Calculations with MACE-MPA-0 in MACE 0.3.16 were made one candidate at a time to find which of 15 crystals that contain cadmium had a longitudinal speed of sound of 3.266 km/s, with a tolerance of 0.100 km/s. The table below lists the mean atomic mass of the candidates, which was known before the search began.

```
candidate           structure  mean atomic mass (u)
Cd3HgSeS3                P3m1                  89.1
CsCdBr3      cubic perovskite                  97.0
CdSe                 wurtzite                  95.7
Cd4Te2SeS                  Pm                 102.0
Mn2CdFe4Pb               R-3m                  81.6
Li2CdSi2Sn                R3m                  50.2
VInCd2O6                 C2/m                  48.7
Cd5Te4Se                I-4m2                 115.1
MnAlCdCu                 P4mm                  64.5
Cd2SiGeO6                  R3                  42.2
LiCdPO4                   I-4                  30.6
Cd2SiSnN4                  Pc                  53.5
Ca8MgCdSe10              P3m1                  62.4
Mg2CdCu3O6                 Cm                  37.3
In4CdAs4Te                R3m                  99.9
```

Among crystals that contain cadmium, a higher mean atomic mass had mostly gone with a lower longitudinal speed of sound in earlier results. The choice of candidates followed this trend.

The search began with CsCdBr3, which gave 2.966 km/s.

This was too low, so a crystal with a lower mean atomic mass was taken next: Cd3HgSeS3, whose mean atomic mass was 89.1 u. It gave 3.497 km/s.

A straight line through the last two results put the target at a mean atomic mass of about 92.5 u. Of the candidates left, CdSe came nearest, at 95.7 u, and it gave 3.288 km/s.

This crystal was therefore the one sought, and the search ended after three runs.